This brief searches 11 crystals of space group I2_12_12_1 for one whose maximum zone-centre phonon frequency without LO shift is 343.8 cm⁻¹, to within 10.0 cm⁻¹. Each candidate is calculated in turn with PET-OMat-S, using UPET.

The table lists the mean nearest-neighbour distance of each candidate, taken from earlier calculations.

| candidate | mean nearest-neighbour distance (Å) |
|---|---|
| MgSnBiP | 2.6618 |
| GeSn2Pb | 2.7855 |
| InCuTeS | 2.4658 |
| GeSn2C | 2.2817 |
| SiGeSn2 | 2.5692 |
| AlAgTeS | 2.4738 |
| GaSbAsN | 2.2170 |
| InCuPI | 2.4603 |
| MgPbAsP | 2.6080 |
| AlCuTeS | 2.4028 |
| ZnSnTeC | 2.3066 |

Earlier results for crystals of space group I2_12_12_1 show that those with a larger mean nearest-neighbour distance mostly have a lower maximum zone-centre phonon frequency without LO shift. This guides the choice of candidates.

1. The search begins with GeSn2Pb. Its maximum zone-centre phonon frequency without LO shift is 191.3 cm⁻¹.
2. Too low. A smaller mean nearest-neighbour distance should help, so MgPbAsP (2.6080 Å) comes next and yields 322.5 cm⁻¹.
3. A linear estimate based on the last two results points to a mean nearest-neighbour distance of about 2.5792 Å, and SiGeSn2, the nearest remaining candidate at 2.5692 Å, yields 339.3 cm⁻¹.

That matches the target of 343.8 cm⁻¹, so this is the crystal that was sought.